For Ti6GaSb (P-6m2), we search for the pressure that yields a density of 6.245 g/cm³ within 0.020 g/cm³, running PET-OMat-S calculations in UPET. Runs are available at 0, 2.5, 5, 7.5 and 10 GPa and at no other settings.

A first run at 5 GPa returns 6.032 g/cm³.

The search now has a value that is too low. Because pressure raises the density, it turns to 10 GPa, and this run produces 6.240 g/cm³. The value now falls within the tolerance, which ends the search after two runs.